# Tuning the ionisation energy of WMoSe4 (single layer) by biaxial strain in its plane

Search over biaxial strain in its plane for WMoSe4 (single layer). Goal: ionisation energy = 5.43 eV within 0.01 eV. Runs: LDA, PySCF. Relaxation was done separately, with PBEsol. Runs are available only at 0, +1, +2 and +3 %.

The first calculation, at 0 %, gives 5.33 eV. Result of the first run is below the target. That run already sat at the limit of the range, so the search can only move one way. +2 % gives 5.44 eV. The result is close enough to 5.43 eV. Search ends. Interpolated setting for exactly 5.43 eV: about +1.82 %.